The task is to find the pressure that puts the volume per atom of Ca3TaBiO7 (I4mm) at 15.783 Å³, with a tolerance of 0.030 Å³. We calculate with PBE+D3(BJ), using VASP. The available settings are 0, 0.5, 1 and 2 GPa. There are no runs at any other setting.

The first run is at 0 GPa and gives 16.160 Å³. Current value: too high. The physics says that pressure lowers the volume per atom, so the next setting is 1 GPa, and it yields 15.787 Å³. That is within the tolerance, so the search stops here.